Finding the right pressure for a chosen density in HfPbCO (P3m1)

We want the pressure at which HfPbCO (P3m1) has a density of 9.39 g/cm³, to within 0.03 g/cm³, and we find it with rev-vdW-DF2 calculations in VASP. The possible settings are 0, 1.5, 3 and 6 GPa. Runs at other values are not an option.

A first calculation at 0 GPa yields 9.26 g/cm³.

Physics gives a clear hint here, since pressure raises the density. As the value so far is too low, the next step is 3 GPa, which yields 9.58 g/cm³.

A linear estimate from the last two runs points to about 1.2 GPa. The nearest setting we can use is 1.5 GPa, and it gives 9.41 g/cm³.

This is close enough to the target of 9.39 g/cm³, and the search stops.